The task is to find the biaxial strain in the (11-20) plane at which Ti3Co7Mo3 (R3m) has a volume per atom of 12.72 Å³, to within 0.02 Å³. I use r2SCAN in the unnamed code for the runs. The workflow only runs at a fixed set of settings, so I can choose among -1.5, -0.75, 0, +0.75 and +1.5 % and no other values.

Starting at 0 %, I get 12.47 Å³. So far the result has been too low. Stretching a crystal usually gives it more volume, which is why I chose +0.75 % for the next run. The result was 12.59 Å³. Drawing a straight line through the last two points, I expect the target at about +1.56 %. The run at +1.5 %, the nearest setting, gives 12.71 Å³. The value is within the tolerance, which completes the search in three runs.